The aim was to find, among 14 crystals that contain magnesium, one whose Young's modulus is 32 GPa to within 3 GPa, calculating candidates one after another with PET-MAD-S 1.6 in UPET.

From earlier calculations, the candidates have the following values of volume per atom.

<table>
<tr><th>candidate</th><th>structure</th><th>volume per atom (Å³)</th></tr>
<tr><td>Mg2ZnCdSe4</td><td>Pm</td><td>26.0</td></tr>
<tr><td>Mg4TeSeS2</td><td>Pm</td><td>26.1</td></tr>
<tr><td>MgAl2InSi2</td><td>Pmn2_1</td><td>18.7</td></tr>
<tr><td>Mg3Te2Se</td><td>Imm2</td><td>31.1</td></tr>
<tr><td>Mg3SbAs</td><td>P2/c</td><td>23.6</td></tr>
<tr><td>MgSiSbAs</td><td>I2_12_12_1</td><td>26.7</td></tr>
<tr><td>MgHg2TeSe2</td><td>Immm</td><td>24.6</td></tr>
<tr><td>Mg3CdTe4</td><td>P-43m</td><td>34.1</td></tr>
<tr><td>MgNbMo2</td><td>P2/m</td><td>16.8</td></tr>
<tr><td>MgZrInRu</td><td>P4mm</td><td>19.2</td></tr>
<tr><td>MgHgSe2</td><td>P-4m2</td><td>28.0</td></tr>
<tr><td>Mg2Zn2TeSe3</td><td>Cm</td><td>26.0</td></tr>
<tr><td>Mg4Te3S</td><td>Cm</td><td>30.6</td></tr>
<tr><td>Mg3CdSeS3</td><td>Amm2</td><td>24.2</td></tr>
</table>

Earlier results for crystals that contain magnesium show that those with a larger volume per atom mostly have a lower Young's modulus, which guides the choice among these candidates.

We started with Mg2Zn2TeSe3, which gives 55 GPa.

Since the result is too high, we chose MgHgSe2, whose volume per atom is larger at 28.0 Å³, and obtained 42 GPa.

The last two results, taken on a straight line, call for a volume per atom near 29.5 Å³, and the best match remaining, Mg4Te3S with 30.6 Å³, gives 35 GPa.

The target, 32 GPa, is thus matched within the tolerance, and the search ends with this crystal after three runs.